A screen of films that contain titanium for a target work function

Candidates are calculated one after another until one has a work function of 4.429 eV, within 0.060 eV. The pool holds 10 films that contain titanium. The method is LDA in Quantum ESPRESSO 7.5. Earlier calculations provide the mean nearest-neighbour distance for all candidates. The table gives them.

```
candidate       crystal structure                     film  mean nearest-neighbour distance (Å)
TiClF(11-20)             P6_3/mmc                    4.0 Å                                 2.08
Ti4Si3C(001)                    –   10 Å, C at the surface                                 2.29
TiVSi4(010)                  Amm2                    6.9 Å                                 2.42
Ti2CN(11-20)                 R-3m                    7.5 Å                                 2.03
Ti3NbN4(11-20)               R-3m                    4.5 Å                                 2.04
TiNiGe(100)                  Pnma                   12.2 Å                                 2.35
Ti4AlSi3(001)                   –  10 Å, Al at the surface                                 2.46
TiTaWMo(010)                 Cmm2                    4.5 Å                                 2.53
TiMo(010)                    Cmme                    6.8 Å                                 2.57
TiB(001)                     Pnma                    9.0 Å                                 2.00
```

The choice of candidate follows a rule for films that contain titanium. In earlier results, a larger mean nearest-neighbour distance mostly came with a larger work function.

First, Ti3NbN4(11-20) is calculated. It gives 3.774 eV.

The value is too low. The search moves to a larger mean nearest-neighbour distance. For Ti4Si3C(001), with 2.29 Å, the result is 3.442 eV.

The calculation for Ti4Si3C(001) did not bring the target closer. Clearly the mean nearest-neighbour distance does not decide alone. The search continues. A result that is too low calls for a larger mean nearest-neighbour distance. The candidate TiTaWMo(010) has 2.53 Å. It yields 4.893 eV.

The linear estimate from the last two results is a mean nearest-neighbour distance of roughly 2.45 Å. Ti4AlSi3(001), with 2.46 Å, is the closest of those left, and its result is 4.444 eV.

This is the crystal sought. The search stops after four runs.